**Identification of a crystal with a given energy above the bulk among sheets that contain titanium**

Calculations with PBE+D3(BJ) in VASP are used to find, among 15 sheets that contain titanium, one with an energy above the bulk of 0.33 J/m² within 0.01 J/m². Each calculation treats a single candidate. From earlier calculations, the mean nearest-neighbour distance of the candidates is as follows.

```
candidate            form  mean nearest-neighbour distance (Å)
TiPd2Te4Se2  single layer                                 2.65
TiVTe4       single layer                                 2.72
TiVTe2Se2        2 layers                                 2.57
Ti2BrN2F     single layer                                 2.10
Zr2TiSe3S3       2 layers                                 2.51
TiTe2            2 layers                                 2.75
TiS3         single layer                                 2.25
TiTaTe2S2    single layer                                 2.55
ZrTiAs2Br2       2 layers                                 2.59
HfTiSe2S2    single layer                                 2.50
TiS2             5 layers                                 2.41
TiTaSe2S2        2 layers                                 2.48
TiWMoS6          2 layers                                 2.39
ZrTiSe2S2        2 layers                                 2.50
TiSn3Se8         2 layers                                 2.63
```

Among sheets that contain titanium, a larger mean nearest-neighbour distance has mostly gone with a higher energy above the bulk in earlier results, and the choice is made accordingly. For TiVTe2Se2, the first candidate, the calculation gives 0.63 J/m². Being above the target, the result points to a crystal with a smaller mean nearest-neighbour distance. For TiS3, with 2.25 Å, the calculation gives 0.46 J/m². The value lies above the target. Choosing a smaller mean nearest-neighbour distance, the next candidate is Ti2BrN2F at 2.10 Å, giving 0.33 J/m². This is the crystal that was looked for, and the search stops here.